Target: minimum direct gap of 1.0 eV (tolerance 0.1 eV). Candidates: 11 crystals that contain sulfur. Method: HSE06, VASP 6.6.1, one candidate per run. Mean atomic mass is already known for each candidate:

| candidate | mean atomic mass (u) |
|---|---|
| Zn3Be2Se4S (R3m) | 56.2 |
| Ag2SnSeS2 (Cmc2_1) | 79.6 |
| HgPb5Se2S4 (P-6m2) | 126.9 |
| CuCSN (P6_3mc) | 30.4 |
| BeAg2SnS4 (I-4) | 59.0 |
| MgS (wurtzite) | 28.2 |
| AlGaAg2S4 (I-4) | 55.1 |
| CuInS2 (R-3m) | 60.6 |
| MgHgS2 (Cm) | 72.3 |
| GeS2 (P3_121) | 45.6 |
| ZnIn4As4S (R3m) | 85.6 |

Earlier results for crystals that contain sulfur show that those with a higher mean atomic mass mostly have a smaller minimum direct gap. This guides the choice of candidates. Candidate 1: CuCSN, result 3.6 eV. Too high. Next candidate with a higher mean atomic mass: ZnIn4As4S (85.6 u), result 0.6 eV. Fitting a straight line to the last two points gives a mean atomic mass of about 78.2 u. Ag2SnSeS2, at 79.6 u, is the nearest match left. It yields 1.2 eV. The search ended without a match. Based on the results so far and the rule that guided the search, the wanted crystal should have a mean atomic mass between 79.6 u and 85.6 u. None of the untried candidates lies in that range. The closest result was that of Ag2SnSeS2, at 1.2 eV.